### Finding a target maximum zone-centre phonon frequency without LO shift among crystals of the Cu3Au type

We search 9 crystals of the Cu3Au type for one whose maximum zone-centre phonon frequency without LO shift equals 290.9 cm⁻¹ within 7.0 cm⁻¹. Each candidate requires a calculation with PBE, carried out in the unnamed code. The candidates and their known mean atomic mass are as follows.

```
candidate  mean atomic mass (u)
La3Tl                    155.28
La3Ga                    121.61
MnZn3                     62.77
La3Pb                    155.98
GaFe3                     59.31
La3In                    132.89
La3Al                    110.93
LiAl3                     21.97
LuGa3                     96.03
```

For crystals of the Cu3Au type, earlier results indicate that a higher mean atomic mass mostly goes with a lower maximum zone-centre phonon frequency without LO shift, and the choice of candidates is guided by this.

1. For LiAl3, taken first, the result is 359.3 cm⁻¹.
2. The result exceeds the target. The next candidate therefore has a higher mean atomic mass: GaFe3 (59.31 u), which gives 286.4 cm⁻¹.

This crystal is therefore the one that was sought, and the search ends here.